## Which strain along [010] under uniaxial stress gives Cu3Ag3Sn2 (Pm) the transverse strain I want

I wanted the strain along [010] under uniaxial stress at which Cu3Ag3Sn2 (Pm) has a transverse strain of -0.68 %, to within 0.07 %. To find it, I ran PET-OMAD-S in UPET. The only settings available for runs are -1.5, -0.75, +0.75 and +1.5 %.

I started at +0.75 %, which gives -0.34 %. The result so far is too high. Since a crystal that is stretched in one direction usually shrinks across it, I moved to +1.5 %, which gives -0.65 %. That is close enough to -0.68 %, so I ended the search here.